Among 12 crystals that contain bismuth, the one with a mean nearest-neighbour distance of 2.8235 Å, within 0.0500 Å, is sought. The mean nearest-neighbour distance is calculated with PET-OMat-S in UPET 0.3.1 for one candidate at a time. The candidates are listed below together with their mean atomic mass, which is known beforehand.

\begin{tabular}{lrr}
\hline
candidate & structure & mean atomic mass (u) \\
\hline
Li4Mg3Bi & Im-3m & 39 \\
CaZn2BiAs & P3m1 & 91 \\
PbBi & P4/mmm & 208 \\
InGeBiSe4 & I-4m2 & 102 \\
Ag3Bi2PS6 & P-3m1 & 80 \\
InCo4Bi & P-6m2 & 93 \\
La2ScBiO6 & P4/mmm & 63 \\
BiPO4 & Cmcm & 51 \\
Ba2Bi & I4/mmm & 161 \\
NiAuSnBi & P3m1 & 146 \\
SmBi & rock salt & 180 \\
Cu3Bi & Fm-3m & 100 \\
\hline
\end{tabular}

Among crystals that contain bismuth, earlier results show that the mean nearest-neighbour distance is mostly larger where the mean atomic mass is higher. The candidates are chosen with this in mind. A first calculation is made for BiPO4, yielding 1.6934 Å. A higher mean atomic mass is sought in the next candidate because the last result lies below the target. This leads to Ba2Bi, with 161 u, which gives 3.6472 Å. A linear estimate from the last two results places the target near a mean atomic mass of 115 u. The closest remaining candidate is InGeBiSe4, at 102 u, which yields 2.8274 Å. This crystal is therefore accepted as the one looked for, and the search is concluded.